Which of 8 crystals of four elements has a refractive index of 2.16, within 0.01? Candidates are calculated one at a time with r2SCAN+D3(BJ) in the unnamed code. No relaxation was part of these runs. The structures had already been relaxed with r2SCAN. Known band gaps of the candidates, taken from earlier calculations:

| candidate | structure | band gap (eV) |
|---|---|---|
| Cs2BiSbO4 | C2 | 2.66 |
| ScZnGaO4 | R3m | 2.94 |
| Na2BiSbO4 | C2 | 1.53 |
| K2BiSbO4 | C2 | 2.09 |
| InGaZnO4 | R3m | 1.77 |
| ZnAlGaO4 | R3m | 2.52 |
| Li3Al2GaO6 | Cm | 2.17 |
| Ag2BiSbO4 | C2 | 1.35 |

For crystals of four elements, past results show a larger band gap usually together with a lower refractive index. Candidates are picked accordingly.

1. A first calculation on ZnAlGaO4 returns 1.90.
2. Below target, so the next pick is InGaZnO4, whose band gap, 1.77 eV, is smaller. Result: 2.02.
3. Too low. Next is Ag2BiSbO4, which has a smaller band gap (1.35 eV), giving 2.37.
4. The two most recent results, joined by a straight line, point to a band gap of roughly 1.60 eV. Na2BiSbO4, with 1.53 eV, is the nearest remaining candidate, and its calculation gave 2.11.

Search closed without a result. The target was 2.16, and from the completed runs and the search rule the band gap needed falls between 1.35 eV and 1.53 eV. For the candidates still untried, every band gap lies outside that range. Na2BiSbO4's result of 2.11 came closest.